The question here is at which biaxial strain in the (110) plane the volume per atom of CaSn3 (Cu3Au type) reaches 25.7 Å³, to within 0.1 Å³. We answer it with SCAN calculations in VASP. Runs were not possible at arbitrary settings. We could use -3, -1.5, 0, +1.5 and +3 % and no others.

A first run at +3 % returns 27.4 Å³. The result so far is too high. Since stretching a crystal usually gives it more volume, the next setting should lie on the side that corrects this, so we ran 0 %, which gave 26.3 Å³. A linear estimate from the last two runs puts the target at roughly -1.6 %. The nearest setting available is -1.5 %, and the run there yields 25.7 Å³. This meets the target within the tolerance, and the search stops here. All together, three runs were made.